The question is which of 12 films that contain antimony reaches a band gap of 0.18 eV, give or take 0.04 eV. Each candidate gets its own PBE calculation in GPAW.

The table below collects the mean nearest-neighbour distance of the candidates, as found in earlier calculations.

<table>
<tr><th>candidate</th><th>crystal structure</th><th>film</th><th>mean nearest-neighbour distance (Å)</th></tr>
<tr><td>Li3Sb(110)</td><td>Fm-3m</td><td>4.6 Å</td><td>2.651</td></tr>
<tr><td>InCuAuSb(11-20)</td><td>P3m1</td><td>6.5 Å</td><td>2.658</td></tr>
<tr><td>Ge2BiSbTe5(010)</td><td>Cm</td><td>9.2 Å</td><td>2.819</td></tr>
<tr><td>Al4SbAsP2(010)</td><td>Cm</td><td>8.1 Å</td><td>2.411</td></tr>
<tr><td>In3SbAsP(010)</td><td>Cm</td><td>6.6 Å</td><td>2.636</td></tr>
<tr><td>Al2InSb3(11-20)</td><td>P3m1</td><td>6.7 Å</td><td>2.711</td></tr>
<tr><td>AlIn2SbAs2(100)</td><td>Imm2</td><td>6.5 Å</td><td>2.617</td></tr>
<tr><td>AlGa3SbAs3(11-20)</td><td>P3m1</td><td>6.2 Å</td><td>2.498</td></tr>
<tr><td>AuSbTe2(11-20)</td><td>R3m</td><td>6.2 Å</td><td>2.797</td></tr>
<tr><td>B2SbAs(11-20)</td><td>P3m1</td><td>3.6 Å</td><td>2.034</td></tr>
<tr><td>Al3Ga3Bi2SbAs3(010)</td><td>Cm</td><td>12.8 Å</td><td>2.551</td></tr>
<tr><td>InSb(10-10)</td><td>wurtzite</td><td>12.1 Å</td><td>2.835</td></tr>
</table>

In films that contain antimony, the trend from earlier results is that the band gap is mostly smaller where the mean nearest-neighbour distance is larger. We'll let that guide the choice.

We begin with Al4SbAsP2(010) and get a band gap of 1.12 eV.

The value being too high, the search turns to Ge2BiSbTe5(010), which has a larger mean nearest-neighbour distance (2.819 Å). Its calculated value is 0.00 eV.

A linear estimate from the last two runs points to a mean nearest-neighbour distance of around 2.753 Å. So next is Al2InSb3(11-20), at 2.711 Å, and the result is 0.18 eV.

So the search stops here: this crystal is the one, found after three runs.